Target: a band gap of 1.6 eV, within 0.2 eV. Candidates: 13 crystals of three elements. Each is calculated in turn with PBE+D3 in VASP. Structures were not relaxed in this step. They had been relaxed beforehand with PBE. The mean atomic mass is available for all candidates. The table shows it.

| candidate | mean atomic mass (u) |
|---|---|
| Zn2SeS (F-43m) | 60 |
| Ga5AsP4 (I-4m2) | 55 |
| GaIn5As6 (Cm) | 91 |
| In5AsP4 (I-4m2) | 77 |
| InAlN2 (P3m1) | 42 |
| SiCO4 (C222_1) | 17 |
| SnSiO4 (Pmn2_1) | 35 |
| Hg4PbS5 (Imm2) | 117 |
| Zn3CdO4 (Cm) | 47 |
| Mg2SnO4 (Pbam) | 33 |
| CuInS2 (I-42d) | 61 |
| SiGeO4 (C2) | 27 |
| AuAsO3 (C2/c) | 64 |

Earlier results cover crystals of three elements. Within this group, the band gap is mostly smaller when the mean atomic mass is higher. This trend guides the next choice. The search starts with Mg2SnO4. The calculated band gap is 2.7 eV. Too high. The next pick is Zn3CdO4, whose mean atomic mass is higher, at 47 u. It gives 0.4 eV. A straight line through the last two results puts the target at a mean atomic mass of about 40 u. Among those left, InAlN2 comes nearest, at 42 u. It gives 0.9 eV. The result falls short. The search moves to a lower mean atomic mass. The candidate is SnSiO4, at 35 u. The result is 1.7 eV. The tolerance is met. This crystal is the result of the search.